### Finding the biaxial strain in the (0001) plane that gives CrAgTe2 (R3m) the volume per atom we want

We want to find the biaxial strain in the (0001) plane at which CrAgTe2 (R3m) has a volume per atom of 26.791 Å³, give or take 0.040 Å³. To get there, we run PBE in the unnamed code. Keep in mind that the choices are 0, +1, +2 and +3 %. We can't do a run at any other setting.

At +3 %, the result is 27.373 Å³. So far the result is too high. The physics helps here: stretching a crystal usually gives it more volume. Following that, we pick +1 %, which comes out at 26.773 Å³. So we're within the tolerance, and that ends the search. Interpolated between the runs, the setting for exactly 26.791 Å³ would be around +1.06 %.